Calculations with LDA in the unnamed code are used to determine the isotropic strain at which YN (rock salt) has a pressure of 7.9 GPa, to within 0.6 GPa. No settings other than -2.5, -2, -1.5, -1, +0.5, +1, +1.5, +2, +2.5 and +3 % were considered in the runs.

A first calculation at -2 % gives a value of 12.5 GPa. The current value is too high, and the physics offers a clear guide here: compressing the lattice raises the pressure. Following this, the search turns to -1.5 %, where the value is 9.1 GPa. The direction was correct, though the step was not large enough. At -1 %, further on, the value is 5.9 GPa. The search ends without a suitable setting. The target, 7.9 GPa, falls between the results for -1.5 % and -1 %, two adjacent settings, and neither lies within the tolerance. The nearer result is that of -1.5 %, at 9.1 GPa. Interpolating linearly between them suggests the target would be reached near -1.31 %.

The table below lists every run described above, in the order in which it was carried out.

| strain (%) | pressure (GPa) |
|---|---|
| -2 | 12.5 |
| -1.5 | 9.1 |
| -1 | 5.9 |